Picking a crystal by its density among crystals that contain cobalt

Target: a density of 4.993 g/cm³, with a tolerance of 0.040 g/cm³, from a pool of 8 crystals that contain cobalt. We calculate candidates one by one with PBE+D3(BJ) in the unnamed plane-wave code. For all candidates the mean atomic mass is known in advance:

```
candidate,structure,mean atomic mass (u)
FeCoO4,P2/m,29.80
CoNiO4,P2/m,30.27
Co5SbO12,C2/m,33.80
MnCo5O12,C2/m,30.09
VCoSe2S2,P-6m2,55.32
Co5BiO12,C2/m,38.65
NbCoTe2,P2_1/c,101.76
CoS,P4/nmm,45.50
```

The choice follows a trend seen for crystals that contain cobalt. Earlier results show that a higher mean atomic mass mostly comes with a higher density.

For NbCoTe2, the first candidate, the density is 7.957 g/cm³. Since that is too high, we choose Co5SbO12, with a lower mean atomic mass of 33.80 u, and obtain 5.304 g/cm³. Above the target, so a lower mean atomic mass is next: FeCoO4 with 29.80 u. Result: 4.780 g/cm³. Since that is too low, we choose CoNiO4, with a higher mean atomic mass of 30.27 u, and obtain 5.013 g/cm³. That matches the target 4.993 g/cm³ within the tolerance, so this is the crystal we wanted.